Search over share of Ni replaced by Pd for a chosen lattice parameter c of Ni7Pt (C2/m)

For Ni7Pt (C2/m), the share of Ni replaced by Pd that gives a lattice parameter c of 4.337 Å, within 0.004 Å, is sought with EAM calculations in LAMMPS. Runs can be made at 0, 3.57, 7.14 and 14.29 % and at no other settings.

Run one: 14.29 %, with 4.406 Å. The first run used the extreme setting and gave a value that is too high, so only settings on one side remain. The next is 3.57 %, which gives 4.354 Å.

On a straight line through the last two points, the target lies at about 0.1 %. A run at the nearest setting, 0 %, gives 4.335 Å. That meets the target: at 0 %, the result is 4.335 Å, against 4.337 Å, after three runs.